**Which biaxial strain in the (010) plane gives InSbAsP (Pmm2) the density we want**

This search looks for the biaxial strain in the (010) plane that gives InSbAsP (Pmm2) a density of 6.326 g/cm³, within 0.010 g/cm³. All runs use PET-OMAD-S in UPET 0.3.1. The available settings are -1.5, -0.75, 0, +0.75 and +1.5 %, and no others can be run.

We start at 0 % and get 6.394 g/cm³. We know that stretching a crystal usually lowers its density. With the current value too high, that points toward +0.75 %, which comes out at 6.319 g/cm³. The target of 6.326 g/cm³ is met within the tolerance, and the search ends here.